The target is a density of states near the Fermi level of 0.401 states/eV per atom, with a tolerance of 0.020 states/eV per atom. There are 9 crystals that contain tungsten to choose from. We calculate them one at a time, with PBEsol in VASP 6.6.1.

Here is a table of the mean nearest-neighbour distance for all candidates. The values come from earlier calculations.

```
candidate,structure,mean nearest-neighbour distance (Å)
WMo3,Cmmm,2.714
TaWMo2C4,P-6m2,2.083
CoWMoB2,Cmmm,2.101
Ta2W2Mo,Fmm2,2.722
NiPtW2,Pmm2,2.677
KNaWCl6,F-43m,2.583
BaSrW2O6,Fm-3m,2.168
NbW2CN2,P-6m2,2.186
TiAl3Ni3W,R3m,2.469
```

We can use earlier results for crystals that contain tungsten. In these, a larger mean nearest-neighbour distance usually comes with a higher density of states near the Fermi level. So the mean nearest-neighbour distance helps us choose.

Let us begin with TaWMo2C4. Its density of states near the Fermi level is 0.294 states/eV per atom. The value lies below the target. The next candidate should have a larger mean nearest-neighbour distance. NbW2CN2 has 2.186 Å, and it gives 0.295 states/eV per atom. The result is below what we want. We turn to TiAl3Ni3W, which has a larger mean nearest-neighbour distance of 2.469 Å. Its calculation gives 0.469 states/eV per atom. After three runs, the search has not found the crystal it was looking for. The search rule and the results so far both point to a mean nearest-neighbour distance between 2.186 Å and 2.469 Å. We checked the remaining candidates against this range. None of them falls inside it. For comparison, the closest result was 0.469 states/eV per atom, for TiAl3Ni3W.